Find the share of Sc replaced by Pb that brings the longitudinal speed of sound of ScSe (rock salt) to 4.364 km/s within 0.100 km/s. Calculations use PET-OMAD-S in UPET 0.3.1. We may carry out runs at 0, 25, 75 and 100 % and at no intermediate or additional settings.

The first run, at 100 %, gives 3.028 km/s.
Since the first run was already at an end of the range and came out too low, all remaining settings lie on one side. 25 % is next and gives 4.326 km/s.
The result agrees with the target of 4.364 km/s within the tolerance, so no further runs are needed.